**YSc2In2N5 (Imm2): volume per atom as a function of strain along [100] under uniaxial stress**

This entry seeks the strain along [100] under uniaxial stress at which YSc2In2N5 (Imm2) has a volume per atom of 12.750 Å³. A deviation of 0.007 Å³ is accepted. The runs use PBE in VASP. The permitted settings are -1, -0.5, 0, +0.5 and +1 %. Runs at other settings are not possible.

Starting at +1 % gives a value of 12.892 Å³. The value so far is too high. It is known that stretching a crystal usually gives it more volume. The next setting is chosen on the side this points to. That setting is +0.5 %. It gives 12.856 Å³. Drawing a straight line through the last two results gives about −0.97 %. The closest setting available is −1 %. It yields 12.751 Å³. This meets the target. The answer is −1 %, with a value of 12.751 Å³. The search took three runs.